Bulk modulus of ScAlInN3 (P3m1) as a function of strain along [0001] under uniaxial stress

Target: a bulk modulus of 206.6 GPa ± 0.9 GPa for ScAlInN3 (P3m1), by adjusting the strain along [0001] under uniaxial stress. Calculations: PBEsol, Quantum ESPRESSO 7.5. Only the settings 0, +1, +2 and +3 % are available for runs.

We start at 0 % and obtain 212.9 GPa.

+1 % is tried next and gives 207.1 GPa. It was the only direction left, because the first run used an extreme setting and its value was too high.

With this result inside the tolerance, the search is complete.